Our aim is a crystal with a Debye temperature of 163 K, within 10 K, among 14 crystals of three elements. We calculate candidates one after the other with MACE-MPA-0 in MACE 0.3.16. The following table collects the mean nearest-neighbour distance of the candidates from earlier calculations.

| candidate | structure | mean nearest-neighbour distance (Å) |
|---|---|---|
| La2AsO2 | I4/mmm | 2.5643 |
| Hf6CO | P312 | 2.2437 |
| Zr2V3N5 | R-3m | 2.1368 |
| TaNb4N5 | I4/mmm | 2.1864 |
| Ni2PdPt | Cmmm | 2.6298 |
| Ti7CoSi8 | Pm | 2.4463 |
| MgSiAs2 | Pna2_1 | 2.4435 |
| NiCuRu | I4mm | 2.5379 |
| Rh3Pb2Te2 | R-3m | 2.7301 |
| VMn2Si | Heusler | 2.4611 |
| LaB5P | P4mm | 1.8795 |
| TaCo2Mo | Cmmm | 2.6602 |
| Pb4Te3S | Pm-3m | 3.2308 |
| Al4NiRu | R-3m | 2.4849 |

The search relies on earlier results for crystals of three elements, in which a larger mean nearest-neighbour distance mostly comes with a lower Debye temperature.

We start with MgSiAs2, which gives 301 K.

The result is too high, so we move to a crystal with a larger mean nearest-neighbour distance: Rh3Pb2Te2, with 2.7301 Å. It gives 204 K.

Too high. We therefore turn to Pb4Te3S, whose mean nearest-neighbour distance is larger at 3.2308 Å, and obtain 166 K.

With this result the crystal matches 163 K, and the search stops after three runs.